### Finding the pressure that gives PtTeS (P3m1) a chosen lattice parameter c

I want to find the pressure at which PtTeS (P3m1) has a lattice parameter c of 4.853 Å, within 0.005 Å. For this I use r2SCAN+D3(BJ) in VASP. Keep in mind that the only settings I am able to compute are 0, 0.5, 1 and 1.5 GPa.

Starting at 0 GPa, I find 4.926 Å. I have a value that is too high. Because pressure usually shortens the lattice parameters, the next setting to try is 1 GPa, and it yields 4.850 Å. This is close enough to the target of 4.853 Å, and the search ends after two runs. Interpolating between the runs, I would expect exactly 4.853 Å at about 0.961 GPa.